The aim here is to identify, among 13 crystals that contain zinc, a crystal whose band gap equals 2.534 eV within 0.200 eV. Candidates are calculated one after another with HSE06 in VASP 6.6.1. The structures used here are those obtained from a previous relaxation with r2SCAN. For each candidate, the mean atomic mass is already available and is listed below.

```
candidate   structure  mean atomic mass (u)
ZnIn2SnO6       P-6m2                 50.97
KZnBi          P4/nmm                104.49
MgZn2Se2S        Imm2                 57.51
Zn2InCuS4       I-42m                 54.67
Zn3As2       P4_2/nmc                 69.20
Mg3Zn5O8           Pm                 32.99
HfZnO3            R-3                 58.37
ZnO          wurtzite                 40.69
ZnAlInO4         Imma                 38.74
Ti3Zn2O8         R-3m                 30.95
ZnSn4Se5       I4/mmm                 93.51
Sc2ZnSe4       spinel                 67.31
ZnBePb2As4       Ama2                 98.56
```

Previous results for crystals that contain zinc indicate that the band gap is mostly smaller where the mean atomic mass is higher. This relation informs the selection.

For Zn2InCuS4, the first candidate, the calculation yields 2.069 eV. To raise the result, the search moves to a lower mean atomic mass, selecting ZnIn2SnO6 (50.97 u). The value obtained is 0.204 eV. With ZnIn2SnO6, the result moves away from the target, in contrast to what the rule of thumb suggests. Since the mean atomic mass is clearly not decisive by itself, the search is continued. Since the value falls short of the target, the next candidate should have a lower mean atomic mass. The choice falls on Ti3Zn2O8 (30.95 u), which gives 3.514 eV. The last two results, joined by a straight line, point to a mean atomic mass of about 36.88 u. This is best matched among the remaining candidates by ZnAlInO4 (38.74 u), for which the value is 3.872 eV. Against the expected tendency, ZnAlInO4 lies further from the target than before. The mean atomic mass evidently does not determine the outcome on its own, and the search proceeds. Being too high, this value points to a crystal with a higher mean atomic mass. ZnO, with 40.69 u, is calculated next and gives 2.494 eV. The result matches the target of 2.534 eV, so this crystal is the one sought.